Search over pressure for a given band gap of In2SeS (P3m1)

The question is which pressure brings the band gap of In2SeS (P3m1) to 1.508 eV, with a tolerance of 0.020 eV. It is answered with HSE06@PBE calculations in GPAW 26.7.0. The crystal structures were relaxed with PBE+D3(BJ) before these calculations. The available settings are limited to 0, 1.5, 3 and 6 GPa.

Starting at 0 GPa, the result is 1.158 eV. Starting from an extreme setting gave a value that is too low. That leaves settings on one side only, and the next run, with 3 GPa, gives 1.314 eV. A linear estimate based on the last two runs gives roughly 6.7 GPa. The next run uses 6 GPa, nearest to that, and yields 1.513 eV. This meets the target within the tolerance. The search ends after three runs.